# Which biaxial strain in its plane gives the wanted film height for ZrTiPtS6 (single layer)

At which biaxial strain in its plane does the film height of ZrTiPtS6 (single layer) equal 2.74 Å, within 0.01 Å? Calculations with r2SCAN in GPAW settle it. Settings are fixed in advance. They are 0, +0.75, +1.5 and +3 %, and runs are possible at these only.

At 0 %, the first calculation gives 2.85 Å. Run one sat at the edge of the available settings. It came out too high. The remaining candidates all lie on one side. Next is +1.5 %. Its value is 2.79 Å. A linear estimate from the last two runs points to about +2.75 %. The closest setting that can be used is +3 %. The result there is 2.74 Å. The result meets the target of 2.74 Å within the tolerance. The search stops after three runs.

The table lists all runs described above. They appear in the order they were made.

```json
[
  {"strain (%)": 0, "height (Å)": 2.85},
  {"strain (%)": 1.5, "height (Å)": 2.79},
  {"strain (%)": 3, "height (Å)": 2.74}
]
```